## Finding the share of Si replaced by Sn that gives SiO2 (P6_3/mmc) a chosen mean nearest-neighbour distance

The task is to find the share of Si replaced by Sn at which the mean nearest-neighbour distance of SiO2 (P6_3/mmc) reaches 1.9130 Å, within 0.0200 Å. Calculations with PBEsol in VASP answer it. Only 0, 25, 50, 75 and 100 % can be used. Other settings are not available for runs.

A first calculation at 25 % gives 1.6337 Å. The value is below the target. One run does not show which way to go. So a second run is made at 75 %, giving 1.7837 Å. The value moved toward the target but stopped short. So the next run goes further, to 100 %. The result is 1.9149 Å. This lies within the tolerance. The search took three runs. Between the runs, interpolation places exactly 1.9130 Å at roughly 99.6 %.

This table repeats each run described above. The rows keep the original order.

\begin{tabular}{lr}
\hline
share replaced (\%) & mean nearest-neighbour distance (Å) \\
\hline
25 & 1.6337 \\
75 & 1.7837 \\
100 & 1.9149 \\
\hline
\end{tabular}